Searching crystals of space group Imm2 for a crystal with a target volume per atom

This search looks through 12 crystals of space group Imm2 for a volume per atom of 24.71 Å³, within 0.60 Å³. I ran PBEsol calculations in VASP for one candidate after another.

The candidates and their known mean atomic mass are as follows.

| candidate | mean atomic mass (u) |
|---|---|
| In2BSbAs2 | 85.34 |
| Ge5Sn | 80.31 |
| Si2Ge2SnC | 55.36 |
| BeCd2Te3 | 102.77 |
| Al6Co2NiPtRh2 | 61.61 |
| In3BiAsP | 109.89 |
| Al3In2AsP4 | 50.94 |
| Al4BSbAs4 | 54.02 |
| NaLi3AgBr2Cl3 | 41.78 |
| Cd2SiH2O5 | 33.49 |
| AlGa2P2N | 40.40 |
| BaAl2In2 | 84.19 |

Earlier results for crystals of space group Imm2 link the two properties: a higher mean atomic mass mostly means a larger volume per atom. I pick the candidate accordingly.

I began with BeCd2Te3, whose volume per atom I calculated as 29.62 Å³.

Since the value exceeds the target, I took Ge5Sn, whose mean atomic mass is lower at 80.31 u. The result was 24.62 Å³.

This crystal is the one I was looking for.